Runs in MACE 0.3.16 with MACE-MPA-0+D3(BJ) are used to find the biaxial strain in the (0001) plane at which the strain normal to the plane of BaCaSb4O12 (P-31m) comes to −1.4 %, to within 0.1 %. Runs are possible only at -1.6, -0.8, +0.8 and +1.6 %.

Starting at +0.8 %, the value comes out at −0.7 %.

The value so far is too high. Since a crystal that is stretched in a plane usually gets thinner across it, the next setting is +1.6 %, on the side this points to. It gives −1.4 %. That is within the tolerance, so the search ends here.